To find which of 10 crystals of space group P3m1 reaches a shear modulus of 26.1 GPa within 2.0 GPa, the shear modulus is calculated for one candidate after another with PET-OMAD-S in UPET. The table lists the mean nearest-neighbour distance of every candidate, taken from earlier calculations.

| candidate | mean nearest-neighbour distance (Å) |
|---|---|
| AlGaBP3 | 2.16 |
| Ga3InSb3As | 2.60 |
| VAlC2 | 1.97 |
| In6AsPN4 | 2.24 |
| GaInN2 | 2.00 |
| Si7Ge | 2.36 |
| Zn3Te2Se | 2.53 |
| Ga6AsPN4 | 2.03 |
| Al6AsPN4 | 2.00 |
| TiMoCN | 2.14 |

Among crystals of space group P3m1, a larger mean nearest-neighbour distance mostly goes with a lower shear modulus, according to earlier results. The search uses this. Starting with GaInN2 gives a shear modulus of 66.6 GPa. This is too high, so the next candidate has a larger mean nearest-neighbour distance: In6AsPN4, with 2.24 Å. It gives 31.9 GPa. Too high. The next choice is Zn3Te2Se, whose mean nearest-neighbour distance is larger at 2.53 Å. It yields 24.7 GPa. The target value 26.1 GPa is met by this crystal, and the search stops.